Using UPET 0.3.1 with PET-OMat-S, we search for the biaxial strain in the (0001) plane at which the density of MnCoP (P-62m) equals 7.16 g/cm³ to within 0.01 g/cm³. The settings open to us are limited to -1.2, 0, +1.2 and +2.4 %, so only these can be considered.

The first run, at 0 %, gives 7.09 g/cm³.

The result is too low. Physics helps with the next choice here: stretching a crystal usually lowers its density. Following this, we move to -1.2 %, which gives 7.16 g/cm³.

That lies close enough to the target of 7.16 g/cm³, and the search is complete after two runs.